## Finding the number of layers that gives GeO (P4/nmm) a chosen electron affinity

Using VASP 6.6.1 with rev-vdW-DF2, runs at several values of the number of layers are made until the electron affinity of GeO (P4/nmm) is within 0.02 eV of 3.73 eV. Runs are available only at the following settings: 1, 2, 3 and 5 layers.

Starting at 5 layers, the calculation gives 3.85 eV. Since the first value, taken at one end of the available settings, was too high, the remaining candidates all lie on a single side. Next comes 3 layers, and it gives 3.79 eV. The last step went the right way but not far enough, so the next run goes further, to 2 layers. It gives 3.72 eV. That is within the tolerance, so the search ends here.